The question here is the pressure at which the minimum direct gap of In3SbP2 (I-4m2) comes to 1.43 eV, within 0.02 eV. It is answered by calculations with PBE0 in PySCF 2.15.1. Before these calculations, the structures were relaxed with PBEsol. Calculations can be done at 0, 1.5, 3 and 4.5 GPa and at no other setting.

The first run, at 0 GPa, gives 1.19 eV. A value that is too low at the outermost setting leaves a single direction open. The search therefore continues with 3 GPa and obtains 1.44 eV. The result lies close enough to 1.43 eV, so the search stops after two runs.